For HfTa2C3 (Immm), the density is to be brought to 14.482 g/cm³, within 0.020 g/cm³, by choosing the biaxial strain in the (001) plane. Calculations with LDA in GPAW at different settings settle the question. Here the available settings are -1.5, -1, -0.5 and 0 %, and results exist for no others.

We begin at 0 % and obtain 14.393 g/cm³. We know that stretching a crystal usually lowers its density. With the value so far too low, this tells us to continue with −1 %, and that run yields 14.601 g/cm³. On a straight line through the last two points, the target lies at about −0.43 %. The closest setting we can use is −0.5 %, and there the result is 14.496 g/cm³. This is within the tolerance, so the search ends here after three runs.

Taken together, the runs described so far are these, listed in the order in which they were performed:

```
strain (%)  density (g/cm³)
0                    14.393
−1                   14.601
−0.5                 14.496
```